Among 10 crystals that contain barium, I am looking for one with a maximum zone-centre phonon frequency without LO shift of 216.65 cm⁻¹, within 50.00 cm⁻¹. I calculate the maximum zone-centre phonon frequency without LO shift one candidate at a time with PET-MAD-S 1.6+D3(BJ) in UPET. The mean atomic mass of each candidate is already known and is listed below.

\begin{tabular}{lr}
\hline
candidate & mean atomic mass (u) \\
\hline
BaCd2SeC (P3m1) & 90.6 \\
BaAuTeF (P4/nmm) & 120.2 \\
Ba3CaCl8 (Pm-3m) & 61.3 \\
BaCaTi2O6 (P4/mmm) & 36.9 \\
BaZn2F6 (P-3m1) & 42.5 \\
BaS (rock salt) & 84.7 \\
BaC2 (C2/m) & 53.8 \\
Ba2HfTiO6 (P4/mmm) & 59.7 \\
Ba2SnPbH8 (P4mm) & 50.7 \\
BaTe (rock salt) & 132.5 \\
\hline
\end{tabular}

Among crystals that contain barium, earlier results show that a higher mean atomic mass mostly goes with a lower maximum zone-centre phonon frequency without LO shift. I let this guide which candidate to try.

The first candidate is Ba2SnPbH8, with a maximum zone-centre phonon frequency without LO shift of 1295.60 cm⁻¹.

Above target, so the next candidate is BaAuTeF, with a higher mean atomic mass of 120.2 u. It gives 218.08 cm⁻¹.

I therefore ended the search here, since this is the crystal I set out to find.